Finding a crystal with the wanted elastic constant C11 among crystals that contain phosphorus

Goal: find which of 11 crystals that contain phosphorus comes to an elastic constant C11 of 128 GPa, within 5 GPa. I ran SevenNet-0 in SevenNet, one candidate after another.

For each candidate, the volume per atom from earlier calculations is as follows.

```
candidate    structure  volume per atom (Å³)
Li2Fe2AsP         P4mm                 14.48
Al3In5P8           R3m                 24.16
Cu2PF            P-4m2                 13.34
In7Sb2P5           R3m                 29.10
CdGeP2           I-42d                 23.19
SmB5P             P4mm                 11.59
Al2Ga4As3P3      P-4m2                 22.15
In2AsP             R3m                 27.90
ZrNiP2          P4/nmm                 14.65
LaY4P5            R-3m                 23.76
ZnInNiP           P3m1                 17.94
```

Among crystals that contain phosphorus, a larger volume per atom has mostly gone with a lower elastic constant C11 in earlier results, so I let that guide which candidate to try. The first candidate is SmB5P, and its elastic constant C11 comes out as 256 GPa. To bring the value down I chose Al3In5P8, with a larger volume per atom (24.16 Å³). It gives 110 GPa. From a linear estimate over the last two runs, the volume per atom should be about 22.61 Å³. The closest remaining candidate is Al2Ga4As3P3 at 22.15 Å³, which gives 117 GPa. The linear estimate from the last two points gives a volume per atom of about 18.99 Å³. Of the remaining crystals, ZnInNiP comes closest at 17.94 Å³, with 88 GPa. The result for ZnInNiP moved away from the target, against the rule of thumb, so volume per atom is not all that counts. I continued the search. To bring the value up I chose Li2Fe2AsP, with a smaller volume per atom (14.48 Å³). It gives 129 GPa. This is the crystal I was looking for, so the search ends here.